# Finding a crystal with a set effective hole mass among crystals that contain tin

The target is an effective hole mass of 0.752 mₑ, within 0.100 mₑ. The candidates are 17 crystals that contain tin. Each run uses PBEsol in VASP 6.6.1 on one candidate.

For each candidate, the minimum direct gap is already known from previous calculations. The table collects these values.

| candidate | minimum direct gap (eV) |
|---|---|
| GeSn5N8 (R-3m) | 0.301 |
| SnSb2O6 (P-31m) | 1.437 |
| Tl2Au2SnS4 (Ibam) | 1.136 |
| SiGeSn2O8 (P2/m) | 1.430 |
| Cs2SnPbIBr5 (Pmmm) | 0.645 |
| Sn3P4 (P-43m) | 0.773 |
| CsTlSn2Cl6 (P4/mmm) | 0.548 |
| Sn2Bi2O7 (Fd-3m) | 2.907 |
| RbSn2N3O12 (R-3) | 2.629 |
| BaCaSn2O6 (Amm2) | 1.861 |
| K2Hg3Sn2S8 (C2) | 1.806 |
| SrGaSnH (P3m1) | 0.593 |
| NaTiSnBiO6 (R3) | 2.502 |
| CsRbSn2Pb2O7 (P3) | 2.873 |
| HfSiSn2O8 (P3m1) | 2.846 |
| HfSnSO2 (P4/mmm) | 0.623 |
| HfSnS4 (Pmmn) | 0.814 |

For crystals that contain tin, earlier results link minimum direct gap and effective hole mass. A higher value of one mostly comes with a higher value of the other. The choice of candidates follows this.

1. The search starts with CsTlSn2Cl6. The result is 0.062 mₑ.
2. The target is higher than this. A larger minimum direct gap is needed. Tl2Au2SnS4, with 1.136 eV, yields 0.991 mₑ.
3. A straight line through the last two results puts the target at a minimum direct gap of about 0.985 eV. Among the remaining candidates, HfSnS4 comes nearest, at 0.814 eV. It gives 0.784 mₑ.

This value is close enough to the target. No further crystal is checked.